The aim is to find the biaxial strain in the (001) plane at which the density of AlGa2As3 (Imm2) reaches 4.36 g/cm³, within 0.01 g/cm³. Calculations with PET-OMat-S in UPET 0.3.1 are used to answer this. At settings other than 0, +1.5, +3 and +4.5 %, no runs could be done.

Starting at 0 % gives a value of 4.56 g/cm³. Up to this point the value was too high. It is known that stretching a crystal usually lowers its density, so the search moved to +3 % and obtained 4.42 g/cm³.

A linear estimate from the last two runs puts the target at about +4.3 %, so the next run is at +4.5 %, the nearest setting available. It gives 4.36 g/cm³. This meets the target within the tolerance, which ended the search.